The aim is a crystal with a volume per atom of 18.2 Å³, within 0.4 Å³, chosen from 14 crystals that contain calcium. Candidates are calculated one by one with WC in Quantum ESPRESSO 7.5.

What I have to start with is the mean atomic mass of each candidate, listed below.

```
candidate          structure  mean atomic mass (u)
Ca3PbO                 Pm-3m                 68.69
CaCd3F8                Pm-3m                 44.11
Ca3SnO                 Pm-3m                 50.99
Ca3CdF8                Pm-3m                 32.05
CsCaF3      cubic perovskite                 46.00
CaB6                   Pm-3m                 14.99
CaZrTiPbO6                Pm                 48.24
CaAl2Si2               P-3m1                 30.04
CaCuO2                P4/mmm                 33.91
CaMg2AsP                P3m1                 38.92
CaPt2            cubic Laves                143.41
CaGa6                  Pm-3m                 65.49
CaTi2PbO6               Pmm2                 43.90
CaCdF4                P4/mmm                 38.08
```

Within crystals that contain calcium, earlier results point to a trend: the mean atomic mass and the volume per atom mostly increase together. I choose the next candidate with this in mind.

For CaB6, the first candidate, I find 10.1 Å³. Too low, then. I move to CaGa6, whose mean atomic mass is higher at 65.49 u, and get 29.4 Å³. From a linear estimate based on the last two results, the target should lie near a mean atomic mass of 36.18 u. The closest remaining candidate is CaCdF4 (38.08 u). It gives 13.2 Å³. A straight line through the last two results puts the target at a mean atomic mass of about 46.54 u. Of the crystals left, CsCaF3 comes nearest, at 46.00 u, and it gives 18.2 Å³. That is within the tolerance, so this is the crystal I was looking for.